**Finding a crystal with a set band gap among crystals that contain gallium**

Here the question was which of 14 crystals that contain gallium reaches a band gap of 0.587 eV, to within 0.100 eV. The candidates were done one after another with rVV10 in VASP. The crystal structures themselves had been relaxed beforehand with a different method, PBEsol. What we did know from the start is the mean atomic mass of each crystal:

```
candidate,structure,mean atomic mass (u)
Sc2GaInSe6,R3,75
GaGe,wurtzite,71
AlGaInN3,P2_1,42
YGa2InN4,I-4m2,50
Ga3AsP2,Imm2,58
ScGa2N3,Imm2,38
GaFe4Os2Sn,Amm2,99
AlGa2N3,Imm2,35
Sc5GaN6,P2/m,32
Ga2InN3,Imm2,49
GaCuSe2,I-42d,73
MnGaFe2,Heusler,59
GaAuTeSe,R3m,118
AlGaIn2As4,I-4,78
```

The choice is guided by earlier results for crystals that contain gallium: in those, a higher mean atomic mass mostly came with a smaller band gap. I started with GaAuTeSe, which gives 0.000 eV. The value is too low. Going to a lower mean atomic mass leads to GaFe4Os2Sn at 99 u, which gives 0.000 eV. This is less than the target, which points toward a lower mean atomic mass. AlGaIn2As4, with 78 u, gives 0.259 eV. A linear estimate from the last two runs gives a mean atomic mass of roughly 51 u. The nearest crystal still available is YGa2InN4 (50 u), with a result of 0.228 eV. This time the rule of thumb failed: YGa2InN4 ended up further from the target. Clearly there is more to it than the mean atomic mass, but the search continues. Since the value falls short, the next candidate is ScGa2N3, whose mean atomic mass of 38 u is lower. The result is 2.382 eV. A straight line through the last two results puts the target at a mean atomic mass of about 48 u. Of the crystals left, Ga2InN3 comes nearest (49 u), and it gives 0.645 eV. This crystal is the answer, since its result is within the tolerance of the target.